## Finding the biaxial strain in the (110) plane that gives MnSe (I-4m2) the desired in-plane stress

The aim here is to find the biaxial strain in the (110) plane at which the in-plane stress of MnSe (I-4m2) reaches −0.51 GPa within 0.07 GPa, using LDA calculations in GPAW. Runs are available at -2, -1, +1 and +2 % and at no other settings, which means the setting in question can only be one of these.

The initial run is made at +2 % and gives 0.69 GPa.

It is known that more stretching needs more tensile stress. With the current value too high, this pointed the search toward +1 %, and the run there gave 0.34 GPa.

A straight line through the last two runs reaches the target at about −1.4 %, so the nearest available setting, −1 %, is taken next and gives −0.33 GPa.

From a straight line through the last two runs, the target should be reached at about −1.5 %. The next run is therefore made at −2 %, the nearest setting available, and gives −0.66 GPa.

The search ended without a setting inside the tolerance. Between the neighbouring settings −2 % and −1 %, the results bracket −0.51 GPa, yet both miss it by too much. The closest is −2 % with −0.66 GPa, while linear interpolation places the target near −1.5 %.